### Finding the pressure that gives TaNbO5 (C2/m) the wanted band gap

The task was to determine the pressure that brings the band gap of TaNbO5 (C2/m) to 2.33 eV within 0.01 eV. I used r2SCAN in the unnamed plane-wave code for this. All structures had first been relaxed with PBEsol, and the calculations were made on those. Runs are possible only at the following settings: 0, 1.5, 3 and 6 GPa.

The starting point was 0 GPa, where the result was 2.31 eV. 3 GPa was tried next, because the first run, made at the end of the range of settings, gave a value that was too low and left candidates on one side only. It gave 2.35 eV. A linear estimate based on the last two runs gives about 1.5 GPa, so I took the nearest available setting, 1.5 GPa. It gave 2.33 eV. As this is within the tolerance, no further runs were needed. The search took three runs in total.